Finding the biaxial strain in the (001) plane at which Cu2GePbS4 (I-4) reaches a target density

Target: a density of 5.201 g/cm³ for Cu2GePbS4 (I-4), with a tolerance of 0.007 g/cm³. We vary the biaxial strain in the (001) plane and calculate each case with PBEsol in VASP. The settings we can actually compute are -2.4, -1.2, 0, +1.2 and +2.4 %, and no others.

Run one, at 0 %: 5.237 g/cm³. The value so far is too high. Since stretching a crystal usually lowers its density, the next setting to try is +2.4 %, and it gives 5.175 g/cm³.

Drawing a line through the last two points puts the target near +1.4 %. We take +1.2 %, the closest option, and get 5.202 g/cm³. That lands within the tolerance around the target 5.201 g/cm³, and we stop.

For reference, the table collects all runs from above in the order they were carried out.

| strain (%) | density (g/cm³) |
|---|---|
| 0 | 5.237 |
| 2.4 | 5.175 |
| 1.2 | 5.202 |